For Fe3NiP2 (Pmn2_1), the share of P replaced by As is sought at which the formation energy equals -0.299 eV/atom within a tolerance of 0.010 eV/atom. The calculations are done with MACE-MPA-0 in MACE 0.3.16. The settings for which runs can be made are limited to 0, 25, 50 and 75 %. Values between or beyond these cannot be calculated.

A first run is made at 75 %. It gives -0.205 eV/atom.
The first run, at the extreme setting, gave a value that was too high, which leaves only one direction open. The run at 50 % comes next and yields -0.306 eV/atom.
This result is acceptable within the tolerance, which ends the search.